**Crystals of space group I-4m2: selection by band gap**

Target: a band gap of 2.3 eV, within 0.1 eV. Candidates: 10 crystals of space group I-4m2. Each is calculated in turn with WC, using FLEUR. The geometries come from a prior relaxation with r2SCAN. Known beforehand is the mean atomic mass of every candidate:

| candidate | mean atomic mass (u) |
|---|---|
| In3As2P | 87.5 |
| Al3As2P | 43.6 |
| Bi2AsSeCl | 121.5 |
| In3Sb2As | 110.5 |
| ZnCd2S3 | 64.4 |
| BaMgAl3 | 48.5 |
| Ga3As2P | 65.0 |
| AlIn4P5 | 64.1 |
| BaMgGa3 | 74.2 |
| TiSnO4 | 38.4 |

Earlier results for crystals of space group I-4m2 show that those with a higher mean atomic mass mostly have a smaller band gap. This guides the choice.

The search starts with BaMgGa3, which gives 0.0 eV. Too low, so next a crystal with a lower mean atomic mass: TiSnO4, at 38.4 u. It gives 2.3 eV. That is the crystal we were looking for, found after two runs.